The question here is which biaxial strain in the (10-10) plane brings the mean nearest-neighbour distance of SiC (wurtzite) to 1.878 Å, within 0.002 Å. I ran EDIP in LAMMPS to find it. The available runs cover -2.25, -1.5, -0.75 and 0 % and nothing in between.

At 0 % the result is 1.889 Å. At this point the value was too high, and it is known that stretching a crystal usually moves its atoms apart. Following that, I tried -0.75 %, which gave 1.879 Å. That is within the tolerance, so I ended the search here after two runs.